The aim is to find the thickness of a film with (100) faces that brings the electron affinity of HfO2 (P4_2/nmc) to 2.04 eV, within 0.01 eV. Each run is a PBE calculation in GPAW 26.7.0. For reference, the available settings are 3.6, 7.2, 10.8 and 14.4 Å, and no others.

The first run, at 7.2 Å, gives 2.14 eV.

That lies too high. To see how the value responds, a second run follows at 10.8 Å, giving 2.04 eV. That is close enough to the target of 2.04 eV, and the search stops here.